**Solution: choosing the biaxial strain in the (0001) plane that gives Hf2SiC (R-3m) its wanted density**

For Hf2SiC (R-3m), find the biaxial strain in the (0001) plane at which the density comes to 10.77 g/cm³ within 0.02 g/cm³. Each run is a calculation with PBE in VASP. Results can be obtained for -2, -1, 0, +1 and +2 %, and for no other settings.

To begin, 0 % is tried, giving 10.55 g/cm³. So far the result is too low, and stretching a crystal usually lowers its density. This points to −1 % as the next setting. It gives 10.66 g/cm³. Drawing a straight line through the last two results puts the target at about −2.0 %, so −2 % is run next and gives 10.77 g/cm³. Since this lies within the tolerance of the target value, no further runs are needed.